Our target is a mean nearest-neighbour distance of 2.6748 Å for Rh (hcp), with a tolerance of 0.0009 Å. The quantity to vary is the pressure. Calculations are done with r2SCAN in GPAW 26.7.0. Only the settings 0, 1.5, 3, 4.5 and 6 GPa are available for the calculations.

We begin at 0 GPa. The result is 2.6908 Å.

We have a value that is too high. It is known that pressure usually brings the atoms closer together. That points the search toward 1.5 GPa. With 1.5 GPa we obtain 2.6861 Å.

We draw a straight line through the last two results. It meets the target near 5.1 GPa. We run at 4.5 GPa, the closest setting, and get 2.6771 Å.

The direction is correct. The step was too small, so we try 6 GPa. This gives 2.6728 Å.

We cannot hit 2.6748 Å with any available setting. The two neighbours 4.5 GPa and 6 GPa bracket it, but both fall outside the tolerance. The closer one is 6 GPa, which gives 2.6728 Å. By linear interpolation, the target corresponds to about 5.3 GPa.